This exercise looks for a minimum direct gap of 1.5 eV, within 0.1 eV, among 14 crystals that contain titanium. Candidates are run one after the other with PBE in VASP 6.6.1. Previous calculations provide the mean nearest-neighbour distance of each candidate. The table lists them.

```
candidate    structure  mean nearest-neighbour distance (Å)
BaSrTi2O6         Imm2                                 2.06
HfTi2Pb3O9      P4/mmm                                 2.15
Zr3TiO8          I-42m                                 1.99
Ba3Ti2PbO9        Cmmm                                 2.17
Zr2HfTiS8         C222                                 2.48
TiSi2N4          I-42d                                 1.79
Zr2TiO6         I4/mmm                                 2.17
Zr2HfTiO8        I-42m                                 1.99
Zr2HfTi2O10       R-3m                                 2.12
KLaZrTiO6         P2/m                                 2.14
Ti2N2O          Cmc2_1                                 1.86
Sr2TiPbO6         Amm2                                 2.08
Li4TiS3O        Cmc2_1                                 2.10
ZrTiSi2O8        I-4m2                                 1.71
```

The search is guided by earlier results for crystals that contain titanium: where the mean nearest-neighbour distance is larger, the minimum direct gap is mostly smaller.

We start with TiSi2N4 and obtain a minimum direct gap of 2.1 eV. Since the value is above the target, the next choice is Zr2HfTiO8, whose mean nearest-neighbour distance is larger at 1.99 Å. The result is 3.5 eV. Zr2HfTiO8 does not follow the rule of thumb: its result lies further from the target. Other factors besides the mean nearest-neighbour distance matter, so we continue. We need a lower value and therefore a larger mean nearest-neighbour distance. The next candidate, Zr2HfTiS8 (2.48 Å), yields 0.2 eV. The result falls short of the target. We pick a crystal with a smaller mean nearest-neighbour distance, Ba3Ti2PbO9 at 2.17 Å, and obtain 1.6 eV. The result matches the target of 1.5 eV, so this is the crystal sought. The search ends after four runs.